### Selection of single layers by electron affinity

This memo describes a search among 12 single layers for one with an electron affinity of 2.39 eV, within 0.07 eV. Candidates are calculated one by one with LDA in VASP. Prior to these calculations, all structures were relaxed with rVV10. Values of the band gap from earlier calculations are available for all candidates and are tabulated below.

\begin{tabular}{lr}
\hline
candidate & band gap (eV) \\
\hline
SnO & 2.5 \\
HfIn2Se3 & 0.4 \\
MoSe2 & 1.4 \\
WSe2 & 1.5 \\
GeSnSb4Se8 & 0.4 \\
PbAs2Te2Se2 & 0.6 \\
SiP & 1.7 \\
Sb2Se3 & 0.7 \\
Ge2BrN & 1.1 \\
PbO & 2.5 \\
Bi4Se3S3 & 1.0 \\
SnSb2Te4 & 0.6 \\
\hline
\end{tabular}

The selection relies on a trend seen in earlier results for single layers: those with a larger band gap mostly have a smaller electron affinity.

The search begins with Ge2BrN. Its electron affinity is calculated as 4.69 eV. The result lies above the target, so PbO is taken next because of its larger band gap of 2.5 eV. It gives 2.35 eV. The crystal sought has thus been found after two runs.